Target: a substitution energy of 0.59 eV, within 0.07 eV, among 10 platinum-doped crystals. Candidates are run one by one with PET-MAD-S 1.6 in UPET 0.3.1. The table lists the distance to the site's neighbours of every candidate, taken from earlier calculations.

```
candidate  crystal structure                                                                defect  mean distance to neighbours (Å)
Ta2Si                 I4/mcm                                            Pt-doped, cell of 24 atoms                             2.66
NbN                  WC type                                            Pt-doped, cell of 36 atoms                             2.38
MoP2                  Cmc2_1                                            Pt-doped, cell of 36 atoms                             2.57
Au                       hcp                                            Pt-doped, cell of 36 atoms                             2.91
TaAlRu2               P4/mmm                                            Pt-doped, cell of 32 atoms                             2.87
Ir3W                P6_3/mmc                                            Pt-doped, cell of 24 atoms                             2.75
Ir3Mo               P6_3/mmc                                            Pt-doped, cell of 24 atoms                             2.75
GaSb             zinc blende                                            Pt-doped, cell of 32 atoms                             2.56
AuPd                    R-3m  Pt-doped, +0.8% biaxial strain in the (0001) plane, cell of 32 atoms                             2.84
Pd2Si                 I4/mmm   Pt-doped, +1.5% biaxial strain in the (001) plane, cell of 24 atoms                             2.69
```

Earlier results for platinum-doped crystals show that those with a larger distance to the site's neighbours mostly have a lower substitution energy. This guides the choice here.

Calculated first, Pt-doped GaSb has a substitution energy of 0.71 eV. Too high, so next is Pt-doped MoP2, with its larger distance to the site's neighbours (2.57 Å). It comes out at 1.86 eV. Against the rule of thumb, Pt-doped MoP2 moved the result away from the target, so distance to the site's neighbours alone does not decide. The search continues. With the result too high, Pt-doped Pd2Si is taken next, as its distance to the site's neighbours of 2.69 Å is larger. It gives −0.25 eV. A linear estimate gives a distance to the site's neighbours of about 2.64 Å. The closest remaining candidate is Pt-doped Ta2Si, at 2.66 Å, with 0.60 eV. This is the crystal the search was for, and no further candidate is checked.